### Finding the right basal-plane product of resistivity and mean free path among crystals that contain molybdenum

Using GPAW with PBE, we calculate the basal-plane product of resistivity and mean free path of 13 crystals that contain molybdenum one at a time until one comes within 0.40 ×10⁻¹⁶ Ω m² of 11.81 ×10⁻¹⁶ Ω m².

The table below summarizes what earlier calculations give for the Fermi velocity of each candidate.

```
candidate  structure  mean Fermi velocity (×10⁵ m/s)
TiMoGe           R3m                           2.970
ZrMoSi2         R-3m                           3.199
IrMo            R-3m                           6.192
AlCuMo2       P4/mmm                           5.508
TaMoSi2         R-3m                           3.581
W2Mo          I4/mmm                           6.957
CrMoC           P3m1                           4.155
VMoC            P3m1                           4.498
TiMoC            R3m                           2.551
MoB2          P6/mmm                           6.344
TaMoC2         P-3m1                           3.793
WMo2          I4/mmm                           6.910
HfMoC           P3m1                           2.087
```

Earlier results for crystals that contain molybdenum show that those with a higher Fermi velocity mostly have a smaller basal-plane product of resistivity and mean free path, which helps guide the choice here. Our first calculation, for IrMo, yields 4.85 ×10⁻¹⁶ Ω m². With the result below the target, we try ZrMoSi2, whose Fermi velocity of 3.199 ×10⁵ m/s is lower. Its result is 11.99 ×10⁻¹⁶ Ω m². This crystal fits the target of 11.81 ×10⁻¹⁶ Ω m², which ends the search.